Among 12 crystals of three elements, one with a density of 8.31 g/cm³ ± 0.20 g/cm³ is sought. Each candidate is calculated in turn, using HSE06 in the unnamed plane-wave code. Known mean atomic mass for all candidates:

```
candidate  structure  mean atomic mass (u)
Ag2SeO4         Fddd                 51.24
Ca6SeS5        P-62m                 39.98
La2MoO2       I4/mmm                 81.15
MgWN2       P6_3/mmc                 59.04
Ca3Nb2O8        C2/m                 33.39
Ti3VO8          Immm                 26.88
B2AsN          P-4m2                 27.64
NbAl6Mo       P4/mmm                 43.84
NiPdB         P4/mbm                 58.64
ScAlN2         P-4m2                 24.99
MgTiO3           R-3                 24.03
ScInSe2          R3m                 79.43
```

Earlier results for crystals of three elements show that those with a higher mean atomic mass mostly have a higher density. This guides the choice of candidates. The search begins with MgTiO3, which gives 3.92 g/cm³. Below target. MgWN2, whose mean atomic mass is higher at 59.04 u, gives 10.23 g/cm³. Linear estimate: target at mean atomic mass ≈ 48.39 u. The closest remaining candidate, Ag2SeO4 at 51.24 u, gives 5.55 g/cm³. The last two results, joined by a straight line, place the target near a mean atomic mass of 55.84 u. NiPdB, with 58.64 u, is closest of those left. Result: 9.52 g/cm³. Outcome: no match. Expected mean atomic mass: 51.24 u to 58.64 u, based on results to date and the rule guiding the search. Untried candidates in this interval: none. Closest: NiPdB, at 9.52 g/cm³. Total: four runs.